## The mean nearest-neighbour distance of Cd5Te4Se (I4/mmm) as a function of pressure

For Cd5Te4Se (I4/mmm), the pressure is sought at which the mean nearest-neighbour distance comes to 2.8887 Å, with a tolerance of 0.0020 Å. Each run uses PBEsol as implemented in VASP. The available runs are restricted to the settings 0, 1, 2, 3 and 4 GPa.

The first run, at 0 GPa, gives 2.9021 Å. As the current value is too high and pressure usually brings the atoms closer together, the search moves to 1 GPa. The result there is 2.8889 Å. The result agrees with the target of 2.8887 Å within the tolerance, so no further run is needed.